Here the question is which of 11 crystals that contain phosphorus reaches a density of 10.98 g/cm³, within 0.07 g/cm³. The candidates are calculated with r2SCAN in VASP, one at a time.

We start from the mean atomic mass, which is known for all candidates. It is listed here:

| candidate | structure | mean atomic mass (u) |
|---|---|---|
| B3PN2 | P3m1 | 15 |
| AlGa7In4As6P6 | P1 | 67 |
| Sr2ZrHfP4 | P2/m | 71 |
| Al8Sb4As3P | C2 | 60 |
| AlGa2In3As2P4 | Cm | 65 |
| MgNiPI | Pmm2 | 60 |
| Sr2InPO6 | P4/mmm | 42 |
| WP | wurtzite | 107 |
| AlIn3SbAs2P | Amm2 | 84 |
| In4AsP3 | P-43m | 78 |
| GaP | wurtzite | 50 |

For crystals that contain phosphorus, a higher mean atomic mass has mostly gone together with a higher density in earlier results. We use this to decide which candidate to try. The first candidate is B3PN2, with a density of 3.27 g/cm³. Below the target: a higher mean atomic mass is needed, and WP, at 107 u, gives 10.97 g/cm³. That is close enough to 10.98 g/cm³, and the search ends with this crystal.